Among 12 crystals of space group P-6m2, find one with an effective electron mass of 0.743 mₑ (tolerance 0.020 mₑ). Calculations: r2SCAN+D3(BJ) in GPAW, one candidate per run. Each candidate's band gap, from earlier calculations:

```
candidate  band gap (eV)
GaTlS2             0.736
SrCaO2             3.618
AlSe               1.551
AlInTe2            1.012
GeSiC2             1.794
GaS                1.931
InTe               0.769
B2PN               0.577
In4Se3S            0.939
GaSe               1.452
AlB3N4             2.954
WMoSe4             0.998
```

Earlier results for crystals of space group P-6m2 show that a larger band gap mostly goes with a larger effective electron mass, which guides the choice here.

WMoSe4 goes first and gives an effective electron mass of 0.552 mₑ. As the value fell short of the target, GeSiC2, whose band gap is larger at 1.794 eV, was calculated next and gave 0.453 mₑ. The result of GeSiC2 moved away from the target, so the band gap is only part of the picture. As the value fell short of the target, AlB3N4, whose band gap is larger at 2.954 eV, was calculated next and gave 0.734 mₑ. That is the one, so no further candidates need to be checked.